## Picking one crystal from sheets that contain molybdenum by its ionisation energy

Among 10 sheets that contain molybdenum, one with an ionisation energy of 5.83 eV, within 0.20 eV, is sought. Each candidate gets its own PBE0@PBE calculation in GPAW. Structures were relaxed beforehand with PBE+D3(BJ). Earlier calculations give the band gap of every candidate:

| candidate | form | band gap (eV) |
|---|---|---|
| WMoS4 | 2 layers | 2.444 |
| MoSe2 | 2 layers | 2.266 |
| CdMoTeO6 | single layer | 5.458 |
| ZrMo2O8 | 2 layers | 5.681 |
| Mo2Se3S | 2 layers | 2.217 |
| WMoSe4 | 2 layers | 2.347 |
| MoTeS | 2 layers | 2.070 |
| MoTeSe | 4 layers | 1.488 |
| MoS2 | 3 layers | 2.167 |
| WMoTe4 | single layer | 2.315 |

For sheets that contain molybdenum, earlier calculations found a higher ionisation energy mostly where the band gap is larger. The next candidate is picked on that basis.

First candidate: MoSe2, with an ionisation energy of 5.60 eV.

To raise the result, the next crystal has a larger band gap: WMoS4, at 2.444 eV. Its calculation gives 5.94 eV.

This is the crystal sought, and the search ends.